TaNbRu2 (I4/mmm): setting the Fermi velocity by pressure

Calculations with LDA, run in SIESTA, are used to find the pressure at which TaNbRu2 (I4/mmm) has a Fermi velocity of 4.20 ×10⁵ m/s to within 0.01 ×10⁵ m/s. Each structure had first been relaxed with PBE. Calculations are restricted to 0, 2.5, 5, 7.5 and 10 GPa, with no values in between.

The first run, at 0 GPa, gives 4.08 ×10⁵ m/s. The first run used a setting at one end of the available range, and its value was too low. Only settings on one side therefore remain, and the next is 2.5 GPa, which gives 4.12 ×10⁵ m/s.

A linear estimate from the last two runs puts the target near 7.5 GPa. The closest setting available, 7.5 GPa, gives 4.20 ×10⁵ m/s. The result is close enough to the target, and no further runs are needed.